## Search for a volume per atom target among crystals of space group Cm

Which of the 12 crystals of space group Cm has a volume per atom of 27.1 Å³, to within 0.7 Å³? Calculations with LDA in VASP 6.6.1 answer this, taking one candidate at a time. Known mean atomic mass of the candidates:

| candidate | mean atomic mass (u) |
|---|---|
| Sc2Cd3SiO8 | 41.66 |
| YGaInN3 | 52.58 |
| HfTi2Pb3O9 | 69.32 |
| HfSnSeS3 | 78.73 |
| Bi5SbTe5Se4 | 141.37 |
| Al2Ga3As3P2 | 54.98 |
| Ti3WO8 | 37.95 |
| TaNbN2 | 75.47 |
| SiGeN2O | 28.95 |
| Ge2Sb2Se5 | 87.07 |
| AlIn3N4 | 53.43 |
| Cd3PbSe4 | 107.54 |

Earlier results for crystals of space group Cm show that those with a higher mean atomic mass mostly have a larger volume per atom. This guides the choice of the next candidate. Starting with HfSnSeS3, the calculated volume per atom is 22.3 Å³. The result falls short of the target. The next candidate has a higher mean atomic mass: Ge2Sb2Se5 (87.07 u), giving 24.6 Å³. A linear estimate gives about 96.14 u for the mean atomic mass required. Among the candidates not yet calculated, Cd3PbSe4 is closest at 107.54 u. Its result is 27.4 Å³. This crystal is the one sought, and the search ends after three runs.